Calculations with PBEsol, performed in VASP, are used to locate the share of Al replaced by Zn at which Al5GaSbAs3P2 (Cm) has a lattice parameter a of 14.92 Å, within 0.01 Å. Within this study, a crystal can be computed at 0, 6.67, 10 and 20 % only.

The first run, at 10 %, gives 14.97 Å. Because the value is above the target and its trend is not yet known, the next run is placed at 6.67 %. It gives 14.96 Å.

The step helped but fell short, so the setting is pushed on to 0 %, giving 14.90 Å. The target of 14.92 Å lies between the results for 0 % and 6.67 %, two settings that sit next to each other, and both fall outside the tolerance. The better of them is 0 %, with 14.90 Å. Were a setting between them available, linear interpolation indicates it would lie near 2.2 %.